Which of 13 crystals of space group Pm has a band gap of 3.27 eV, within 0.20 eV? We calculate the band gap with GLLB-SC in GPAW, one candidate at a time. The crystal structures come from an earlier relaxation with PBE.

The following list shows the mean atomic mass, known for all candidates.

| candidate | mean atomic mass (u) |
|---|---|
| HfSiGeN4 | 47.9 |
| ScGa2BP4 | 39.9 |
| ScGa2BN4 | 31.4 |
| Si3GeSnPbN8 | 42.5 |
| Ge3SnTe2Se2 | 93.7 |
| HfSi2Ge2SnN8 | 43.6 |
| ScGa2BAs4 | 61.9 |
| Al7InN8 | 26.0 |
| Al3InN4 | 31.5 |
| Pb4TeSe2S | 143.3 |
| SiGeSnN4 | 39.4 |
| ScAl3N4 | 22.7 |
| ZrSi5N8 | 24.6 |

Earlier results on crystals of space group Pm guide the selection. Where the mean atomic mass is higher, the band gap is mostly smaller.

The first calculation treats Pb4TeSe2S and yields 2.01 eV. That is too low, so the next candidate has a lower mean atomic mass: Ge3SnTe2Se2, at 93.7 u. It gives 0.62 eV. The rule of thumb fails for Ge3SnTe2Se2, whose result lies further from the target. Other factors than the mean atomic mass matter too. Since the value is too low, we choose SiGeSnN4, whose mean atomic mass is lower at 39.4 u. Its result is 2.88 eV. From a straight line through the last two points, the target falls at a mean atomic mass of about 30.0 u. We take ScGa2BN4 (31.4 u), the nearest one left, and get 3.57 eV. The linear estimate from the last two results is a mean atomic mass of about 34.9 u. The nearest remaining candidate is Al3InN4, at 31.5 u, which gives 3.46 eV. This crystal is the one the search looks for, and the search ends after five runs.